For Cr2FeSe4 (C2/m), runs with LDA in VASP were used to locate the biaxial strain in the (010) plane that gives a mean nearest-neighbour distance of 2.359 Å ± 0.002 Å. Results exist for the settings -3, -1.5, 0, +1.5 and +3 % only. Intermediate settings were not computed.

At 0 %, the initial calculation yields 2.340 Å. As stretching a crystal usually moves its atoms apart, and the value obtained so far was too low, the search continued with +1.5 %. The result was 2.351 Å.

On a straight line through the last two results, the target lies at approximately +2.6 %. At +3 %, the closest available setting, the value is 2.360 Å. This value lies within the tolerance of the target, and the search stops after three runs.